At which share of Se replaced by S does the mean nearest-neighbour distance of PtSnSe4 (single layer) reach 2.56 Å, within 0.01 Å? We answer this with MACE-MPA-0 calculations in MACE. The available settings are 0, 25, 50, 75 and 100 %. Runs at any other setting are not possible.

The first setting is 100 %. It gives 2.44 Å. The first setting lies at the end of the range. Its value is too low. So the search continues on the one side that is left, with 75 %. This gives 2.46 Å. The step helped, but too little. A run further on, at 25 %, gives 2.51 Å. We moved the right way but not far enough. At 0 % we get 2.56 Å. It is within the tolerance. So four runs were enough to reach the target.

The runs are summed up in the table that follows. They appear in the order in which they were made.

```
share replaced (%),mean nearest-neighbour distance (Å)
100,2.44
75,2.46
25,2.51
0,2.56
```